Among 11 crystals that contain barium, which one has a formation energy of -2.872 eV/atom, within 0.100 eV/atom? To answer this, we calculate the formation energy with PBE in Quantum ESPRESSO, one candidate after another. For every candidate, the mean atomic mass is already known. The table lists it.

```
candidate,structure,mean atomic mass (u)
BaZrAl2O6,Imm2,38
BaSrTi2O6,I4mm,42
Ba3Ti2TaO9,P4/mmm,56
BaVBi2,I4/mmm,152
Ba2Tl2CuO6,I4/mmm,77
BaHfTi2O6,R32,51
BaSrTi2O6,Amm2,42
Ba2Zn3PbO6,C2,64
BaZn2,Imma,89
BaCaF4,R-3m,42
BaNa4S2Cl2,P4/mmm,40
```

We draw on earlier results for crystals that contain barium. In these, a higher mean atomic mass usually comes with a higher formation energy. The search is guided accordingly. The first candidate is Ba2Tl2CuO6. Its formation energy comes out as -1.391 eV/atom. The value is too high. A lower mean atomic mass is called for, so BaZrAl2O6 comes next (38 u). The result is -2.890 eV/atom. This is the crystal we were looking for.